Memo: share of Pd replaced by Ir needed to reach a target Poisson's ratio for Pd (fcc)

This memo reports a search for the share of Pd replaced by Ir at which Pd (fcc) has a Poisson's ratio of 0.297, to within 0.003. All runs use PBE in VASP. Runs are available only at 0, 25, 50, 75 and 100 %.

At 0 %, the starting point, the result is 0.385. Too high at the extreme setting means every candidate left lies on one side of it. The next run uses 25 % and returns 0.324.

Not far enough yet. At 75 %, one step further, the result is 0.297. This lies within tolerance of the target of 0.297, and the search ends after three runs.